Calculations with PBEsol in VASP are used to search 8 crystals that contain cadmium for a longitudinal speed of sound of 3.190 km/s, within 0.100 km/s. One candidate is calculated at a time.

For each candidate, the mean nearest-neighbour distance is already known from previous calculations and is listed below.

| candidate | structure | mean nearest-neighbour distance (Å) |
|---|---|---|
| Mg2Zn3CdO6 | Cm | 1.9838 |
| MgZn3CdSe5 | Imm2 | 2.4809 |
| MgZnCd2O4 | P-4m2 | 2.0369 |
| BaCd2Sb2 | P-3m1 | 2.9979 |
| In2CdSnAs2P2 | Fmm2 | 2.5634 |
| Mg2ZnCdS4 | C2/m | 2.5737 |
| CdPb3Te4 | Pm-3m | 3.1699 |
| Na4ZnCdS4 | I222 | 2.5313 |

Previous results for crystals that contain cadmium suggest that a larger mean nearest-neighbour distance is mostly accompanied by a lower longitudinal speed of sound. The next candidate is chosen on this basis.

1. The initial candidate is Na4ZnCdS4, which gives 3.944 km/s.
2. The result lies above the target, so BaCd2Sb2 is taken next because of its larger mean nearest-neighbour distance of 2.9979 Å. It gives 3.129 km/s.

This is the crystal that was sought, and the search ends.